Among 11 crystals that contain niobium, one with a density of states near the Fermi level of 0.73 states/eV per atom within 0.03 states/eV per atom is sought. Candidates are calculated one after the other with rSCAN using GPAW 26.7.0. Prior to these calculations, the crystal structures were relaxed with r2SCAN. The mean atomic mass of each candidate is already known and is listed in the following table.

\begin{tabular}{lrr}
\hline
candidate & structure & mean atomic mass (u) \\
\hline
HfNbW2Mo4 & P4/mmm & 127.86 \\
TaNbWMoN4 & Pmm2 & 76.21 \\
NbRu & P4/mmm & 96.99 \\
NbCu & R-3m & 78.23 \\
NbAl6Mo & Cmmm & 43.84 \\
NbAl & Cmmm & 59.94 \\
HfTa2NbMo4 & P4/mmm & 127.14 \\
NbWSiC & R3m & 79.21 \\
TiNbSi2Ge2 & C2 & 57.03 \\
TaNbW2 & Pmmm & 160.38 \\
NbAlRu2 & P4/mmm & 80.51 \\
\hline
\end{tabular}

Among crystals that contain niobium, a higher mean atomic mass has generally been found to accompany a higher density of states near the Fermi level in earlier results. The selection of candidates is guided accordingly. Starting with HfNbW2Mo4, the calculated density of states near the Fermi level is 0.56 states/eV per atom. To raise the result, a candidate with a higher mean atomic mass is selected, namely TaNbW2 (160.38 u). It yields 0.74 states/eV per atom. This crystal is therefore the one that was sought, and the search ends after two runs.